Finding the biaxial strain in the (001) plane that gives Ta (bcc) a chosen Fermi velocity

For Ta (bcc), what biaxial strain in the (001) plane gives a Fermi velocity of 6.205 ×10⁵ m/s within 0.004 ×10⁵ m/s? Calculations with PBEsol, done in SIESTA, will tell us. Keep in mind that the search is limited to the settings -0.5, 0, +0.5 and +1 %, because runs can only be carried out at these.

At +1 %, the starting point, the calculation yields 6.111 ×10⁵ m/s. We started at the edge of the range of settings. That result was too low, which left only the settings on one side as candidates. Of these, +0.5 % came next, with a result of 6.163 ×10⁵ m/s. Drawing a straight line through the last two results, we expect the target near +0.10 %. We take the closest setting we can, 0 %, and get 6.204 ×10⁵ m/s. This meets the target within the tolerance, and the search stops here. All together, three runs were made.